Biaxial strain in the (001) plane as a means to set the strain normal to the plane of Pb2SeS (P4/nmm)

At which biaxial strain in the (001) plane does the strain normal to the plane of Pb2SeS (P4/nmm) reach 0.20 %, within 0.04 %? We answer this with PET-MAD-S 1.6 calculations in UPET. The accessible settings are restricted to -1.5, -0.75, +0.75 and +1.5 %.

Starting at -1.5 % gives 0.43 %. With the value too high, the next step follows from physics: a crystal that is stretched in a plane usually gets thinner across it. Hence +0.75 %, giving -0.21 %. The last two results, joined by a straight line, meet the target near -0.69 %. At -0.75 %, the closest available setting, the value is 0.20 %. This meets the target of 0.20 % within tolerance, ending the search after three runs.